Calculations with MS2 in VASP are run on one candidate at a time to find which of 8 crystals of space group P2_1/c has a minimum direct gap of 0.78 eV, within 0.08 eV. The calculations start from crystal structures that had previously been relaxed with r2SCAN. The table below gives the mean atomic mass of each candidate, which was already known before the search began.

```
candidate	mean atomic mass (u)
CaBiO3	59.4
TaNO	70.3
SrBiO3	68.9
NaSb	72.4
SiPb2Se4	108.3
ScTaO4	48.3
YTaO4	55.6
TaSN	75.7
```

Earlier results for crystals of space group P2_1/c show that those with a higher mean atomic mass mostly have a smaller minimum direct gap, and this guided the choice of candidates.

Calculating CaBiO3 first yields a minimum direct gap of 1.44 eV.

The result is too high. A crystal with a higher mean atomic mass is chosen next, namely NaSb, with 72.4 u, and the calculation gives 0.82 eV.

That result matches the target of 0.78 eV, so this crystal is the one that was sought.